Here is the search for a minimum direct gap of 4.1 eV, within 0.2 eV, among 14 crystals that contain germanium. The minimum direct gap was calculated for one candidate at a time, with LDA in VASP. The table below gives the mean nearest-neighbour distance for each candidate, taken from earlier calculations.

| candidate | structure | mean nearest-neighbour distance (Å) |
|---|---|---|
| Al4Ge | R-3m | 2.469 |
| ZrHfSiGeO8 | I-4m2 | 1.751 |
| SiGeSnO6 | P2 | 1.682 |
| ZnGe2SnO7 | C2 | 1.812 |
| Ti3GeO8 | P312 | 1.776 |
| RbKGe2O3 | R-3m | 2.142 |
| HfSiGeSnO8 | I-4m2 | 1.751 |
| Si3Ge5 | R3m | 2.386 |
| GeSnS4 | P3m1 | 2.488 |
| Ge3Te2Se | P-3m1 | 2.857 |
| Zr2GeO6 | Immm | 2.098 |
| Ru4Si3Ge | R3 | 2.387 |
| SiGeO4 | P2_1 | 1.658 |
| Sc2HfGeO7 | Cm | 1.865 |

Earlier results for crystals that contain germanium show that those with a larger mean nearest-neighbour distance mostly have a smaller minimum direct gap, and I used that to guide the choice. The first candidate was HfSiGeSnO8, with a minimum direct gap of 2.5 eV. Since the result is below the target, I picked SiGeO4, whose mean nearest-neighbour distance is smaller, at 1.658 Å. It came out at 4.2 eV. So this is the crystal in question, and the search ended after two runs.